Finding the strain along [001] under uniaxial stress that gives ZrNbCN (P4/mmm) a chosen mean nearest-neighbour distance

At which strain along [001] under uniaxial stress does the mean nearest-neighbour distance of ZrNbCN (P4/mmm) come to 2.235 Å, within 0.002 Å? Calculations with vdW-DF-cx in SIESTA 5.4.2 give the answer. Keep in mind that runs exist for -1.5, -1, -0.5 and 0 % only.

Starting at -1 %, we obtain 2.225 Å. The value so far is too low. Since stretching a crystal usually moves its atoms apart, the next run moves to 0 %, which gives 2.247 Å.

A straight line through the two latest points meets the target at roughly -0.55 %, so the next run is at the nearest available setting, -0.5 %. It yields 2.236 Å. With this result the target of 2.235 Å is met, and the search ends.